# Search over biaxial strain in the (010) plane for a chosen mean nearest-neighbour distance of Mg3Te2Se (Imm2)

Using LDA in SIESTA, I searched for the biaxial strain in the (010) plane at which Mg3Te2Se (Imm2) has a mean nearest-neighbour distance of 2.6583 Å, to within 0.0010 Å. The available runs cover 0, +0.75, +1.5 and +2.25 % and nothing in between.

The run at 0 % comes out at 2.6437 Å.

At this point the value was too low, and it is known that stretching a crystal usually moves its atoms apart. Following that, I tried +1.5 %, which gave 2.6581 Å. That is close enough, so no further runs were needed.